I want the share of Co replaced by Ni at which Ti3Co3Si2Ge (P-6) has a mean nearest-neighbour distance of 2.424 Å, to within 0.001 Å. The runs are PBE calculations in VASP. My calculations are restricted to 0, 33.3, 66.7 and 100 %, so the answer has to come from those runs.

At 0 % the first run gives 2.421 Å. Result of the first run too low, and that run used the extreme setting at its end of the range. So I can only move one way. 33.3 % gives 2.424 Å. Close enough to 2.424 Å. I stop the search after two runs.